Among 10 crystals of space group I4/mcm that contain bromine, which one reaches a band gap of 3.79 eV, within 0.08 eV? Calculations with r2SCAN in VASP 6.6.1 go through them one at a time.

Here is the formation energy for each candidate, taken from earlier calculations.

| candidate | formation energy (eV/atom) |
|---|---|
| KSn2Br5 | -1.2537 |
| KBrF4 | -1.7917 |
| KGe2Br5 | -1.0540 |
| Cs3CdBr5 | -1.8392 |
| Cs3MnBr5 | -1.9189 |
| Cs3CoBr5 | -1.7398 |
| Cs3ZnBr5 | -1.8719 |
| KPb2Br5 | -1.4300 |
| Cs3MgBr5 | -2.0656 |
| TlPbBr3 | -1.1101 |

Earlier results for crystals of space group I4/mcm that contain bromine show that those with a higher formation energy mostly have a smaller band gap, which helps guide the choice. For the first candidate, KGe2Br5, the calculated band gap is 2.31 eV. Since the value falls short, we turn to Cs3CoBr5, with a lower formation energy of -1.7398 eV/atom. The result is 2.02 eV. Contrary to the rule of thumb, Cs3CoBr5 moved the result away from the target. Other factors besides formation energy are at work, so the search continues. Since the value falls short, we turn to Cs3MgBr5, with a lower formation energy of -2.0656 eV/atom. The result is 4.57 eV. The last two results, taken on a straight line, suggest a formation energy of roughly -1.9659 eV/atom. Nearest to that among the rest is Cs3MnBr5 (-1.9189 eV/atom), giving 3.81 eV. This is the crystal we were looking for, found after four runs.